## Setting the volume per atom of Ga3InCu4O8 (P-3m1) by varying the biaxial strain in the (10-10) plane

The aim here is to find the biaxial strain in the (10-10) plane at which the volume per atom of Ga3InCu4O8 (P-3m1) comes to 11.816 Å³, within 0.020 Å³. Each step is a SevenNet-l3i5 calculation run in SevenNet. Since calculations could be done at -2, -1, 0, +1 and +2 % only, the question must be answered among these values.

The search opens with a run at 0 %, which gives 12.051 Å³.

Because stretching a crystal usually gives it more volume and the current value is too high, the search moves to -1 %. The result there is 11.935 Å³.

A straight line through the last two runs reaches the target at about -2.0 %. The nearest available setting is -2 %, which gives 11.822 Å³.

This is within the tolerance, so the search ends here.